**Dependence of the band gap of Mg5TeSe4 (I4/m) on the share of Se replaced by S**

To find the share of Se replaced by S for which the band gap of Mg5TeSe4 (I4/m) is 1.83 eV (within 0.03 eV), I ran a series of PBEsol calculations in VASP. Only 0, 25, 50, 75 and 100 % can be used as settings.

At 50 %, the first calculation yields 1.70 eV. The value is too low. Since one run alone does not indicate the direction, I tried 75 % next and obtained 1.84 eV.

This run, at 75 % with 1.84 eV, satisfies the target, and I stopped the search after two runs. Interpolated between the calculated points, the setting for exactly 1.83 eV is roughly 73.2 %.